We search 13 silicon-doped crystals for one with a substitution energy of -0.613 eV, within 0.100 eV. One candidate at a time is calculated with r2SCAN in VASP. Earlier calculations give the change in volume per atom of each candidate, as listed below.

\begin{tabular}{lrrr}
\hline
candidate & crystal structure & defect & change in volume (\%) \\
\hline
BiVO4 & I4\_1/amd & Si-doped, cell of 36 atoms & -1.4 \\
Al2PN & P3m1 & Si-doped, cell of 36 atoms & 0.1 \\
ZnS & zinc blende & Si-doped, cell of 32 atoms & 1.2 \\
Y2ScInN4 & R3m & Si-doped, cell of 32 atoms & -0.4 \\
Al2CuRu & P4/mmm & Si-doped, cell of 32 atoms & -0.4 \\
Al5As3P2 & R3m & Si-doped, cell of 30 atoms & -0.6 \\
Ge2Sn & P3m1 & Si-doped, cell of 24 atoms & -0.5 \\
YAs & rock salt & Si-doped, cell of 32 atoms & 0.0 \\
Li3BN2 & P4\_2/mnm & Si-doped, cell of 24 atoms & 5.9 \\
In3SbAs2 & P3m1 & Si-doped, cell of 24 atoms & -2.5 \\
Sr3P4 & Fdd2 & Si-doped, cell of 28 atoms & 1.0 \\
AlGa2As3 & P3m1 & Si-doped, cell of 24 atoms & 0.3 \\
Nb3Sn & Pm-3n & Si-doped, cell of 32 atoms & -1.3 \\
\hline
\end{tabular}

To decide which candidate to try, we use what is known about silicon-doped crystals. Earlier results show that those with a larger change in volume per atom mostly have a higher substitution energy. We start with Si-doped Y2ScInN4, which gives 0.171 eV. Too high. Following the rule of thumb, we pick Si-doped BiVO4, with a smaller change in volume per atom of -1.4 %. The result is -0.658 eV. No further crystals need to be checked, because this result is within the tolerance. This crystal is the one that was looked for.